A search among crystals of space group C2/c for a prescribed volume per atom

Among 14 crystals of space group C2/c, a crystal is sought whose volume per atom equals 24.3 Å³ to within 0.4 Å³. Candidates are calculated one after the other with PBE+U in VASP.

Prior to the search, the mean atomic mass of each candidate is known. These values are given below.

```
candidate    mean atomic mass (u)
Li4TiVO6                     18.5
RbNaFeO2                     39.3
MnZnCrO4                     33.8
Eu2FeO3                      68.0
Na4Li2Co3O6                  25.2
Gd2SCl4                      69.8
MgMnGeO5                     29.0
VCrO2F2                      28.8
Gd3B2O6F3                    46.2
NaFeBO3                      22.9
CdNi4O7                      38.3
Nb2NiHg2O8                   59.5
CsRb3Fe2O5                   52.8
VBiO2F2                      55.0
```

Earlier results for crystals of space group C2/c show that those with a higher mean atomic mass mostly have a larger volume per atom. This guides the choice of candidates. For VBiO2F2, the first candidate, the calculated volume per atom is 14.6 Å³. With the value too low, Gd2SCl4 is chosen next for its higher mean atomic mass of 69.8 u. Its result is 24.4 Å³. This identifies the crystal sought, after two runs.